Task: among 10 crystals of space group R3m, find one with a minimum direct gap of 0.950 eV ± 0.050 eV. Candidates are calculated one by one with PBE in VASP.

For reference, the formation energy of each candidate, known from previous calculations, is tabulated here.

```json
[
  {"candidate": "Mg3Zn4Se5S2", "formation energy (eV/atom)": -0.96},
  {"candidate": "MgZn3SeS3", "formation energy (eV/atom)": -0.92},
  {"candidate": "CaZnAsI", "formation energy (eV/atom)": -0.96},
  {"candidate": "Zn3Cd2Se2S3", "formation energy (eV/atom)": -0.67},
  {"candidate": "Cd6PbS7", "formation energy (eV/atom)": -0.58},
  {"candidate": "SnPbTeSe", "formation energy (eV/atom)": -0.42},
  {"candidate": "Zn2Pb2Te3Se", "formation energy (eV/atom)": -0.36},
  {"candidate": "CuAgCl2", "formation energy (eV/atom)": -0.42},
  {"candidate": "Al4GaN5", "formation energy (eV/atom)": -1.20},
  {"candidate": "GaAlSb2", "formation energy (eV/atom)": -0.16}
]
```

Previous results show that, for crystals of space group R3m, the formation energies and minimum direct gaps mostly move in opposite directions: a higher formation energy goes with a smaller minimum direct gap. The choice was made accordingly. CuAgCl2 is calculated first: 0.322 eV. Below target, hence a candidate with a lower formation energy: Zn3Cd2Se2S3 (formation energy -0.67 eV/atom) gives 0.682 eV. From a straight line through the latest two points, a formation energy of about -0.86 eV/atom is expected. MgZn3SeS3 (-0.92 eV/atom) is calculated next: 1.581 eV. End of search, target 0.950 eV. The formation energy of the wanted crystal is placed between -0.92 eV/atom and -0.67 eV/atom by the results so far and by the guiding rule. None of the remaining candidates has a formation energy in this interval. Of the crystals computed, Zn3Cd2Se2S3 came closest, with 0.682 eV.